Which pressure gives Zn (hcp) an electron–phonon coupling constant of 0.29, to within 0.01? r2SCAN runs in the unnamed code settle this. Runs are possible only at the following settings: 0, 5, 10, 15 and 20 GPa.

A first run at 0 GPa yields 0.45.

With the first run at the edge of the range already too high, the remaining candidates all lie on one side. The next is 10 GPa, with 0.29. This lies within the tolerance of the target, so no further run is needed. Total: two runs.